### Using biaxial strain in the (0001) plane to steer KNaI2 (R-3m) toward a chosen in-plane stress

The aim is to find the biaxial strain in the (0001) plane at which KNaI2 (R-3m) has an in-plane stress of -0.455 GPa, to within 0.070 GPa. The runs use PBEsol in SIESTA. We can only run the calculations at -3, -1.5, +1.5 and +3 %.

We start at +1.5 % and get 0.284 GPa.

The current value is too high. From physics, more stretching needs more tensile stress. That points us to -3 %, and the run gives -0.681 GPa.

The linear estimate from the last two runs puts the target near -1.9 %. We run at -1.5 %, the closest setting available, and get -0.319 GPa.

Between the neighbouring settings -3 % and -1.5 % lies the target of -0.455 GPa, and neither result is within the tolerance. The nearest is -1.5 %, at -0.319 GPa. Linear interpolation between the two results places the target at roughly -2.1 %.